### Volume per atom of GaSb (zinc blende) as a function of biaxial strain in the (001) plane

Target: a volume per atom of 28.32 Å³ for GaSb (zinc blende), within 0.06 Å³. Variable: biaxial strain in the (001) plane. Method: PET-MAD-S 1.6 in UPET 0.3.1. Runs can be made only at -2, -1, 0, +1 and +2 %. Settings in between cannot be run.

At 0 %, the first run gives 28.91 Å³. Because stretching a crystal usually gives it more volume and the current value is too high, the next setting to try is -1 %. This yields 28.62 Å³. The last two runs define a straight line. It hits the target near -2.0 %. The run at -2 %, the nearest setting, gives 28.30 Å³. The result is close enough to the target 28.32 Å³. No further run is needed.